For Cs4HfTiCl12 (R-3m), the minimum direct gap should reach 2.324 eV, within 0.007 eV. The pressure needed is found with PBEsol in VASP. Calculations are available only at 0, 2, 4 and 8 GPa.

A first run at 0 GPa yields 2.385 eV. At the first setting, which lies at one end of those available, the value is too high. It follows that the next candidate is 4 GPa. This run gives 2.322 eV.

The search therefore ends, since the result is within the tolerance. By interpolation, the value 2.324 eV itself lies at about 3.87 GPa.